### Searching crystals that contain tellurium for a wanted Fermi velocity

Which of 14 crystals that contain tellurium has a Fermi velocity of 2.41 ×10⁵ m/s, within 0.20 ×10⁵ m/s? We calculate the Fermi velocity for one candidate at a time with PBE in GPAW. We took the crystal structures as relaxed beforehand with PBEsol. Each candidate comes with a known mean atomic mass, as listed below.

| candidate | structure | mean atomic mass (u) |
|---|---|---|
| HgPbTeSe | R3m | 153.6 |
| HgCdTe2 | R-3m | 142.1 |
| Mn2TeSe | P-4m2 | 79.1 |
| RhTe2 | CdI2 type | 119.4 |
| NiSnTe2 | R-3m | 108.2 |
| CrTlTe2 | P4/mmm | 127.9 |
| Mn2TeO | R-3m | 63.4 |
| ZnPbTe2 | R-3m | 131.9 |
| MgNiTe2 | P-4m2 | 84.5 |
| TlSbTe2 | P4/mmm | 145.3 |
| CuBiTe2 | R3m | 131.9 |
| PtTe | NiAs type | 161.3 |
| HgPbTeSe | P4/mmm | 153.6 |
| FeNiTe2 | P-3m1 | 92.4 |

Previous results for crystals that contain tellurium point to a simple trend, in which those with a higher mean atomic mass mostly also have a higher Fermi velocity. The choice of candidates follows this trend.

We start with ZnPbTe2, which gives 6.10 ×10⁵ m/s. The result is above the target, so we pick a crystal with a lower mean atomic mass. Mn2TeO, at 63.4 u, gives 2.52 ×10⁵ m/s. This crystal meets the target of 2.41 ×10⁵ m/s within the tolerance, which ends the search after two runs.